Determination of the biaxial strain in the (0001) plane that yields a prescribed in-plane stress in SnBi4Te7 (P-3m1)

The biaxial strain in the (0001) plane at which the in-plane stress of SnBi4Te7 (P-3m1) reaches 0.47 GPa, within 0.09 GPa, is sought here by calculations with rev-vdW-DF2 in VASP 6.6.1. The settings considered here are restricted to -1.5, -0.75, +0.75 and +1.5 %.

Starting at −0.75 %, the calculation gives −0.47 GPa.

It is known that more stretching needs more tensile stress. With the current value too low, the calculation was therefore repeated at +0.75 %, which yielded 0.45 GPa.

With this value, the target of 0.47 GPa is met within the tolerance, so the search was ended after two runs.